The question is at which share of Se replaced by Te the density of PtSe2 (CdI2 type) reaches 9.37 g/cm³, within 0.04 g/cm³. We answer it with r2SCAN+D3(BJ) calculations in the unnamed plane-wave code. Each run must use one of the settings 0, 16.7, 66.7, 83.3 and 100 %. Other settings are not available.

Run 1 is made at 66.7 %. Result: 9.87 g/cm³.

This is too high, and one point alone does not tell us which way to move. The second run, at 100 %, gives 10.02 g/cm³.

The last step went the wrong way. We turn around and try 16.7 %, on the other side. It gives 9.48 g/cm³.

The last step went the right way but not far enough. We go further, to 0 %, and obtain 9.29 g/cm³.

The target of 9.37 g/cm³ is enclosed by the results for 0 % and 16.7 %, two neighbouring settings, but the tolerance is met by neither. The nearer result belongs to 0 % and is 9.29 g/cm³. If one joins the two results by a straight line, it crosses the target at about 7 %.